### K (bcc): determination of the pressure required for a specified density

We require the pressure that brings the density of K (bcc) to 1.237 g/cm³ (tolerance 0.020 g/cm³). Runs were made with the unnamed code at the PBEsol level. For this study, calculations are possible at 0, 1, 2 and 3 GPa and at no other setting.

A first calculation at 0 GPa yields 0.914 g/cm³. It is known that pressure raises the density. As the present value is too low, the next run uses 2 GPa, which returns 1.240 g/cm³. This is within tolerance of the target, so the search ends after two runs.